Using GPAW with PBEsol, candidates from 10 crystals of three elements are calculated one by one until the minimum direct gap matches 3.260 eV within 0.100 eV. Before these calculations, the structures had been relaxed with another method, PBE. For every candidate, the mean atomic mass is already available:

| candidate | mean atomic mass (u) |
|---|---|
| MgCdTe2 (I-42d) | 98.0 |
| MgZn5O6 (P3m1) | 37.3 |
| K2HCl (P4/mbm) | 28.7 |
| NaBF4 (Cmcm) | 18.3 |
| ZrGeO4 (P-42_1m) | 38.0 |
| Ga4InP5 (Imm2) | 54.9 |
| ScGa3O6 (R3) | 35.0 |
| Tl2HCl (P4/mbm) | 111.3 |
| InCu7O4 (C2/m) | 52.0 |
| MoTe2O9 (Cmmm) | 41.3 |

Earlier results for crystals of three elements show that those with a higher mean atomic mass mostly have a smaller minimum direct gap, and this guides the choice. As a first candidate, ZrGeO4 gives 2.245 eV. Too low. A lower mean atomic mass is needed, so K2HCl (28.7 u) is next, giving 3.704 eV. Drawing a straight line through the last two results gives a mean atomic mass of about 31.5 u. The closest remaining candidate is ScGa3O6, at 35.0 u, which gives 3.095 eV. Here the search comes to an end without finding a suitable crystal. Based on the results and on the rule used to choose candidates, a mean atomic mass between 28.7 u and 35.0 u would be needed, but none of the untried candidates has one. For reference, the closest result was for ScGa3O6, at 3.095 eV.